For WC (WC type), the strain along [0001] under uniaxial stress yielding a c-axis Drude plasma energy of 2.888 eV to within 0.030 eV is sought. PBE calculations with VASP 6.6.1 are used for this purpose. Calculations were restricted to -2.4, -1.2, 0, +1.2 and +2.4 %.

The first run, at 0 %, gives 3.186 eV. Since the value is too high and its dependence on the setting is not yet known, a run at -1.2 % is added, giving 3.047 eV. A linear estimate from the last two runs places the target near -2.6 %, so the closest available setting, -2.4 %, is used next and yields 2.897 eV. This result is within the tolerance, so the search was concluded.

All runs described above are listed in the table below in the order in which they were performed.

| strain (%) | c-axis Drude plasma energy (eV) |
|---|---|
| 0 | 3.186 |
| -1.2 | 3.047 |
| -2.4 | 2.897 |